For InSe (P6_3/mmc), I searched for the pressure that gives a volume per atom of 27.9 Å³ within 0.1 Å³, using calculations with PBE+D3(BJ) in GPAW 26.7.0. The settings available to me were 0, 0.5, 1, 1.5 and 2 GPa, and no others.

I began with a run at 0 GPa, which gave 29.2 Å³. The value so far was too high. Since pressure lowers the volume per atom, I moved to 1 GPa, which gave 28.3 Å³. A linear estimate from the last two runs put the target at about 1.44 GPa. I could not use that value exactly, so I ran 1.5 GPa instead and obtained 27.9 Å³. Because this result is within the tolerance of the target, I did not need any further runs.